## Minimum direct gap of AlCuO2 (P6_3/mmc) as a function of biaxial strain in the (11-20) plane

At which biaxial strain in the (11-20) plane does the minimum direct gap of AlCuO2 (P6_3/mmc) reach 3.66 eV, within 0.01 eV? Calculations with r2SCANh in VASP are used to find out. For the record, r2SCAN was used to relax the crystal structures before these values were calculated. For this, the options are -3.6, -2.4, -1.2 and 0 %, with nothing outside that list.

First up is 0 %, giving 3.69 eV.
Run one used an extreme setting, and its value was too high. That leaves settings on one side only, and −2.4 % comes next, giving 3.62 eV.
A straight line through the last two runs reaches the target at about −1.0 %. The nearest available setting is −1.2 %, which gives 3.66 eV.
Close enough to 3.66 eV, so no further runs are needed.

Here are all the runs from above, in the order they were carried out.

```
strain (%),minimum direct gap (eV)
0,3.69
-2.4,3.62
-1.2,3.66
```